Search for a target ionisation energy among films that contain gallium

The aim is to find, among 13 films that contain gallium, one with an ionisation energy of 5.142 eV to within 0.070 eV. Candidates are calculated one after another using PBEsol in GPAW 26.7.0. The following table lists the mean nearest-neighbour distance of each candidate, known from earlier calculations.

```
candidate         crystal structure    film  mean nearest-neighbour distance (Å)
Al2GaAs3(010)                  Imm2  12.1 Å                                2.449
Ga6SbAs5(10-10)                P31m  12.1 Å                                2.459
AgGaS2(110)                   I-42d   6.0 Å                                2.299
Ga2InSb3(11-20)                P3m1   8.8 Å                                2.669
GaAs(110)               zinc blende  14.1 Å                                2.452
Ga4As3P(010)                     Cm   8.0 Å                                2.404
Ga2Se3(0001)                 P6_122  16.0 Å                                2.400
V4GaS8(001)                   F-43m   4.8 Å                                2.277
SrAl2GaAs(11-20)               P3m1   8.5 Å                                2.657
VGaC2(11-20)                    R3m   6.5 Å                                1.875
GaSb(11-20)                wurtzite  12.9 Å                                2.629
GaCuSe2(110)                  I-42d   3.9 Å                                2.349
LiGaS2(010)                  Pna2_1   3.9 Å                                2.236
```

Earlier results for films that contain gallium show that those with a larger mean nearest-neighbour distance mostly have a lower ionisation energy, and this guides the choice.

As a starting point, AgGaS2(110) is calculated, giving an ionisation energy of 6.032 eV.

Too high a result leads to Ga6SbAs5(10-10), a candidate with a larger mean nearest-neighbour distance (2.459 Å). The calculation gives 4.955 eV.

A linear estimate puts the target at a mean nearest-neighbour distance of about 2.431 Å. Of the remaining crystals, Al2GaAs3(010) is nearest, at 2.449 Å, and it yields 5.190 eV.

The result matches the target of 5.142 eV within the tolerance, so this is the crystal that was looked for.